We looked for the share of Ge replaced by Si at which the density of Ge (diamond) comes to 2.687 g/cm³, allowing a tolerance of 0.100 g/cm³. Each run used PET-MAD-S 1.6 in UPET 0.3.1. Bear in mind that we can only look at 0, 37.5, 50, 87.5 and 100 %, since those are the settings for which runs can be done here.

A first calculation at 37.5 % yields 4.268 g/cm³. The value is above the target. With only one point the direction is not yet known, so we tried 0 % next and got 5.242 g/cm³. A straight-line estimate through the last two runs lands at about 98 %. Since 100 % is the nearest available setting, that was run next, giving 2.311 g/cm³. From the last two runs, a linear estimate places the target at about 87 %. At 87.5 %, the closest available setting, the result is 2.731 g/cm³. The search is finished: the result lies within the tolerance, reached in four runs.